**Finding the biaxial strain in the (0001) plane that gives YAuO2 (P6_3/mmc) the wanted density**

The question is at which biaxial strain in the (0001) plane the density of YAuO2 (P6_3/mmc) reaches 7.872 g/cm³, within 0.020 g/cm³. I answered it with MACE-MPA-0 calculations in MACE 0.3.16. Only -1.5, 0, +1.5 and +3 % are available as settings for the runs, so intermediate values can't be checked directly.

The first setting tried is 0 %, which gives 7.723 g/cm³.

The current value is too low, and stretching a crystal usually lowers its density. That makes −1.5 % the sensible next step. It gave 7.869 g/cm³.

That's within the tolerance, so the search is done.